The question in this section is which of 12 crystals with the zinc-blende structure has a lattice parameter a of 5.8946 Å, to within 0.0800 Å. The lattice parameter a was calculated one candidate at a time with PBEsol in VASP.

The mean atomic mass of each candidate is already known and is listed in the table below.

| candidate | mean atomic mass (u) |
|---|---|
| GaN | 42 |
| InAs | 95 |
| CdS | 72 |
| SrO | 52 |
| SbP | 76 |
| PbSe | 143 |
| AgO | 62 |
| GaAs | 72 |
| IrBi | 201 |
| AlAs | 51 |
| BAs | 43 |
| SnTe | 123 |

Previous results indicate that, for crystals with the zinc-blende structure, those with a higher mean atomic mass tend to have a larger lattice parameter a as well. I used this to select the candidates.

The first candidate is AlAs, and its lattice parameter a comes out as 5.6817 Å. As this is too low, a crystal with a higher mean atomic mass was needed, and AgO, at 62 u, gives 4.9458 Å. The result for AgO moved away from the target, against the rule of thumb, so the mean atomic mass is clearly not all that matters. The search continues below. Since the result is too low, I moved to SnTe, whose mean atomic mass is higher at 123 u, and this gives 7.0874 Å. The last two results give a linear estimate of about 89 u for the mean atomic mass. Among those left, InAs comes nearest at 95 u, and its result is 6.0907 Å. Based on a straight line through the last two results, the mean atomic mass needed is about 89 u. The closest remaining candidate is SbP (76 u), giving 6.2087 Å. The rule of thumb does not work for SbP, whose result moved away from the target. The mean atomic mass is evidently not the whole story, and the search goes on. Since the result is too high, I moved to CdS, whose mean atomic mass is lower at 72 u, and this gives 5.8412 Å. Since this is within the tolerance, the search ended here with the crystal that was being looked for, having needed six runs.